Here we have 11 crystals of four elements, and we look for one with a volume per atom of 12.1 Å³, within 0.4 Å³. The volume per atom is calculated for one candidate at a time with MACE-MPA-0 in MACE 0.3.16. The table below lists the mean atomic mass of each candidate, which we already know.

```
candidate    structure  mean atomic mass (u)
Zr2TiSiO8         C2/m                  32.2
Mg3SnPb2Se6       C2/m                  90.0
HfGe2SnO6         I4/m                  53.8
MnFeNiPt          Cmmm                  91.1
Fe2NiMo2Si4       P3m1                  52.7
Mg3Zn2CdO6          Pm                  34.3
Sc2NbPbO6          R32                  48.6
Eu2Al5GaPt2       Amm2                  89.9
Zn6TeSe2S3        P3m1                  64.5
LaNbSn2O6       P4/mmm                  56.5
YTi2AuO6        Pmn2_1                  47.8
```

Here is a helpful pattern from earlier results: among crystals of four elements, the mean atomic mass and the volume per atom mostly rise together. So we let the mean atomic mass guide our choice.

First we calculate MnFeNiPt and get a volume per atom of 13.1 Å³.

We are above the target, which points to a lower mean atomic mass. The next candidate is Eu2Al5GaPt2, with a mean atomic mass of 89.9 u, and it gives 20.1 Å³.

Here the rule of thumb fails, since Eu2Al5GaPt2 gives a value further from the target. The mean atomic mass is not all that matters, so we keep searching. We are above the target, which points to a lower mean atomic mass. The next candidate is HfGe2SnO6, with a mean atomic mass of 53.8 u, and it gives 13.0 Å³.

Following a straight line through the two latest results, we want a mean atomic mass near 49.2 u. Sc2NbPbO6, with 48.6 u, is the closest one left. It gives 13.4 Å³.

The value for Sc2NbPbO6 went the wrong way, even though its mean atomic mass suggested otherwise. So the mean atomic mass is not all that counts, and we continue. Since the result is too high, the next candidate should have a lower mean atomic mass. We take YTi2AuO6 (47.8 u) and get 12.2 Å³.

So this is the crystal we were looking for, and the search stops here after five runs.